Films with (100) faces that contain palladium: search for a crystal with the required surface energy

Among 13 films with (100) faces that contain palladium, a crystal with a surface energy of 1.20 J/m² (tolerance 0.05 J/m²) was sought. Each candidate was calculated in turn with PBEsol in VASP.

Values of mean nearest-neighbour distance for all candidates, taken from previous calculations, were as follows.

```json
[
  {"candidate": "Ni5Pd2(100)", "crystal structure": "C2/m", "film": "12.0 Å", "mean nearest-neighbour distance (Å)": 2.4692},
  {"candidate": "NiPdGe(100)", "crystal structure": "P4/nmm", "film": "9.0 Å", "mean nearest-neighbour distance (Å)": 2.3794},
  {"candidate": "AgAuPdSn(100)", "crystal structure": "Pmn2_1", "film": "9.4 Å", "mean nearest-neighbour distance (Å)": 2.8093},
  {"candidate": "Ag2PdSn(100)", "crystal structure": "Pmn2_1", "film": "7.0 Å", "mean nearest-neighbour distance (Å)": 2.8054},
  {"candidate": "NiPd(100)", "crystal structure": "C2/m", "film": "4.3 Å", "mean nearest-neighbour distance (Å)": 2.4840},
  {"candidate": "PdIrSi2(100)", "crystal structure": "Pmn2_1", "film": "3.5 Å", "mean nearest-neighbour distance (Å)": 2.3529},
  {"candidate": "FeNi4Pd2(100)", "crystal structure": "C2/m", "film": "4.2 Å", "mean nearest-neighbour distance (Å)": 2.4413},
  {"candidate": "NiPdSn2(100)", "crystal structure": "Pmn2_1", "film": "7.7 Å", "mean nearest-neighbour distance (Å)": 2.5551},
  {"candidate": "CoPd(100)", "crystal structure": "Pmmn", "film": "4.0 Å", "mean nearest-neighbour distance (Å)": 2.4083},
  {"candidate": "PdPtAs4(100)", "crystal structure": "P-1", "film": "16.7 Å", "mean nearest-neighbour distance (Å)": 2.4238},
  {"candidate": "PdIrGe(100)", "crystal structure": "P4/nmm", "film": "5.7 Å", "mean nearest-neighbour distance (Å)": 2.4564},
  {"candidate": "Ag2Pd(100)", "crystal structure": "C2/m", "film": "4.6 Å", "mean nearest-neighbour distance (Å)": 2.7385},
  {"candidate": "Ca2MgZnPd(100)", "crystal structure": "Imm2", "film": "4.4 Å", "mean nearest-neighbour distance (Å)": 2.6588}
]
```

For films with (100) faces that contain palladium, earlier results indicated that the surface energy was mostly lower where the mean nearest-neighbour distance was larger. The search made use of this.

The search started with PdPtAs4(100), which gave 1.34 J/m². To bring the value down, a larger mean nearest-neighbour distance was needed. Ni5Pd2(100), at 2.4692 Å, was calculated and returned 2.49 J/m². Against expectation from the mean nearest-neighbour distance, the result for Ni5Pd2(100) moved away from the target. The search was continued. With the result too high, the search moved to a larger mean nearest-neighbour distance: AgAuPdSn(100) (2.8093 Å), which gave 0.90 J/m². A straight-line estimate through the two latest results pointed to a mean nearest-neighbour distance near 2.7451 Å. Among the candidates left, Ag2Pd(100) (2.7385 Å) was closest. Its result was 1.22 J/m². The requirement was met, and no further crystals were examined.